# Search over pressure for a target Grüneisen parameter of PtS (P4_2/mmc)

At which pressure does the Grüneisen parameter of PtS (P4_2/mmc) reach 0.413, within 0.020? PBEsol calculations in VASP answer this. Calculations are limited to the settings 0, 2.5, 5, 7.5 and 10 GPa.

The first run, at 0 GPa, gives 0.744. Since the first run, at an extreme setting, came out too high, the search can only move in one direction. 2.5 GPa is next and yields 0.644.

A straight line through the last two results points to roughly 8.3 GPa. We take 7.5 GPa, the nearest setting available, and get 0.454. The step was in the right direction but fell short. Continuing to 10 GPa gives 0.341. Between the neighbouring settings 7.5 GPa and 10 GPa the result passes 0.413, yet both miss the tolerance. The nearer is 7.5 GPa at 0.454, and interpolating between them gives roughly 8.4 GPa.